For In2SbP (R3m), the volume per atom is to be brought to 29.7 Å³, within 0.1 Å³, by varying the pressure. Calculations with PET-OMat-S in UPET supply the values. Calculations are available only at 0, 1, 2, 3 and 4 GPa.

At 0 GPa, the starting point, the result is 31.4 Å³.
So far the result is too high. It is known that pressure lowers the volume per atom. The search therefore moves to 1 GPa, which gives 30.7 Å³.
A linear estimate from the last two results puts the target near 2.4 GPa. The closest setting available, 2 GPa, gives 30.1 Å³.
The last two runs, joined by a straight line, meet the target near 2.7 GPa. Of the available settings, 3 GPa is closest. It gives 29.5 Å³.
The results for 2 GPa and 3 GPa, two neighbouring settings, enclose the target of 29.7 Å³, yet neither is within the tolerance. No setting is found. The best available is 3 GPa, with 29.5 Å³. Linear interpolation between the two suggests about 2.7 GPa.